Calculations with PBEsol in VASP were used to determine the biaxial strain in the (001) plane at which the volume per atom of HfMoO5 (Pm) reaches 13.29 Å³, within 0.03 Å³. No settings other than -1.5, -0.75, 0, +0.75 and +1.5 % were considered in the calculations.

The value obtained in the first run, at 0 %, is 13.42 Å³. The next run used −1.5 %, which gave 13.13 Å³. This setting was chosen on the side indicated by physics, since stretching a crystal usually gives it more volume and the preceding value was too high. By a linear estimate from the last two runs, the target lies at about −0.67 %. The run is made at the nearest available setting, −0.75 %, and gives 13.27 Å³. The target 13.29 Å³ is thereby reached within the tolerance, and no further runs were made.